## A search over crystals that contain tin for a chosen value of density of states near the Fermi level

Our task is to find, among 15 crystals that contain tin, a crystal whose density of states near the Fermi level is 0.08 states/eV per atom, within 0.02 states/eV per atom. Each candidate is calculated in turn with LAK, using VASP 6.6.1. Before these calculations, the structures were relaxed with a different method, PBE+D3(BJ). The following table gives the mean atomic mass of all candidates, known before the search begins.

```
candidate   structure  mean atomic mass (u)
SnTeS           P-3m1                  92.8
Al2SnPbO6       P-3m1                  47.6
SnTeSe         P6_3mc                 108.4
Sn2Te3Se         P3m1                 116.5
TaSnTe4          P3m1                 135.0
CuSnO2           I4mm                  53.6
TiSnTe4          P3m1                 112.8
TaSnSeS3         P3m1                  79.1
ReSnS4          P-6m2                  72.2
TaSnS4          P-6m2                  71.3
Pt2SnTe6        P-3m1                 141.6
MoSnTe2Se2      P-6m2                 104.6
NbSnTe4          P3m1                 120.3
Sn3Te2Se4       P-3m1                 103.0
ReSnSe3S         P3m1                  95.6
```

A useful guide comes from earlier results for crystals that contain tin. Those with a higher mean atomic mass mostly have a higher density of states near the Fermi level, so we pick candidates with this in mind.

Our first candidate, Sn3Te2Se4, has a density of states near the Fermi level of 0.18 states/eV per atom.

The result is above the target. We therefore try SnTeS, with a lower mean atomic mass of 92.8 u, and obtain 0.36 states/eV per atom.

Here the rule of thumb fails: the result for SnTeS moved away from the target. The mean atomic mass alone does not fix the outcome, and we keep searching. Since we are above the target, we choose a crystal with a lower mean atomic mass. Al2SnPbO6, at 47.6 u, gives 0.07 states/eV per atom.

This value is within the tolerance, so this crystal is the one we wanted.